Using r2SCAN+D3(BJ) in GPAW 26.7.0, the band gap of 14 crystals of space group I-42d is calculated one candidate at a time until one lies within 0.200 eV of 1.399 eV. Structural relaxation was done separately, with r2SCAN, before these calculations. The mean atomic mass of each candidate is already known and is listed below.

```
candidate,mean atomic mass (u)
AlCuSe2,62.12
GeO2,34.88
MgGeN2,31.24
NaAlS2,28.52
AlAgS2,49.74
InAgSe2,95.16
LiAlS2,24.51
SiO2,20.03
MgSiAs2,50.56
BeGeN2,27.41
TlCuSe2,106.47
GaCuSe2,72.80
SnO2,50.24
CO2,14.67
```

Among crystals of space group I-42d, a higher mean atomic mass has mostly gone with a smaller band gap in earlier results, and the search uses this as a guide. The first candidate is GaCuSe2, with a band gap of 0.564 eV. This lies below the target. With its lower mean atomic mass of 62.12 u, AlCuSe2 is calculated next and gives 1.501 eV. This crystal meets the target of 1.399 eV within the tolerance, and the search stops.